A series of PBE+D3(BJ) calculations in VASP was undertaken to establish the biaxial strain in the (001) plane at which the in-plane stress of Ge3N4 (Fd-3m) lies within 0.6 GPa of -6.6 GPa. It should be noted that results can be obtained only at -1.5, -0.75, +0.75 and +1.5 %.

The initial run was made at -0.75 % and produced -3.0 GPa. Because more stretching needs more tensile stress, a value that is too high indicates which side of the range to pursue. The run at -1.5 % was chosen on that basis and yields -6.2 GPa. The search is therefore complete, having required two runs in total.